**The density of GaCuSeS (Cc) as a function of biaxial strain in the (100) plane**

At which biaxial strain in the (100) plane the density of GaCuSeS (Cc) reaches 5.057 g/cm³, within 0.020 g/cm³, is determined below by a series of PET-MAD-S 1.6 calculations in UPET. The available runs are restricted to the settings -2.4, -1.2, 0, +1.2 and +2.4 %.

At 0 %, the first run yields 5.028 g/cm³. As the current value is too low and stretching a crystal usually lowers its density, the search moves to -2.4 %. The result there is 5.192 g/cm³.

Because the target falls between the results for -2.4 % and 0 %, the calculation is repeated at -1.2 %, between them, giving 5.109 g/cm³. No available setting reproduces the target of 5.057 g/cm³ within the tolerance. It lies between the results for the neighbouring settings -1.2 % and 0 %, of which 0 % is closer, with 5.028 g/cm³. Linear interpolation between the two gives about -0.4 %.